### Screening of point defects in crystals that contain zirconium for a target change in volume per atom

It is to be found which of 10 point defects in crystals that contain zirconium reaches a change in volume per atom of −0.990 % to within 0.080 %. For this, PBE+D3(BJ) calculations in the unnamed plane-wave code are run on one candidate at a time. Earlier calculations provide the distance to the site's neighbours of every candidate, as shown below.

| candidate | crystal structure | defect | mean distance to neighbours (Å) |
|---|---|---|---|
| ZrHf2Se6 | C2/m | Bi-doped, cell of 54 atoms | 3.03 |
| ZrPtSe2S2 | P-3m1 | P-doped, cell of 48 atoms | 2.56 |
| ZrTi2SnTe8 | P2/m | In-doped, cell of 48 atoms | 2.96 |
| ZrHfTe2Se2 | P3m1 | I-doped, cell of 24 atoms | 2.95 |
| Zr3Te5S | P3m1 | Bi-doped, cell of 36 atoms | 3.03 |
| ZrHfSe2S2 | P3m1 | 25% In, +2.4% biaxial strain in the (0001) plane | 2.71 |
| ZrPCl | P3m1 | S-doped, +2.4% biaxial strain in the (0001) plane, cell of 27 atoms | 2.59 |
| ZrHfBr8 | P2 | S-doped, cell of 40 atoms | 2.37 |
| ZrSn2SeS5 | P3m1 | P-doped, cell of 36 atoms | 2.62 |
| Zr2TeSe2S | P3m1 | Bi-doped, cell of 36 atoms | 3.04 |

In choosing candidates, use is made of earlier results for point defects in crystals that contain zirconium, in which a larger change in volume per atom was mostly found where the distance to the site's neighbours was larger.

1. A first calculation was made for P-doped ZrSn2SeS5, giving −0.541 %.
2. Since the result was too high, P-doped ZrPtSe2S2 was chosen next for its smaller distance to the site's neighbours of 2.56 Å. A value of −1.008 % was obtained.

Since this crystal meets the target, it is taken as the result of the search, which required two runs.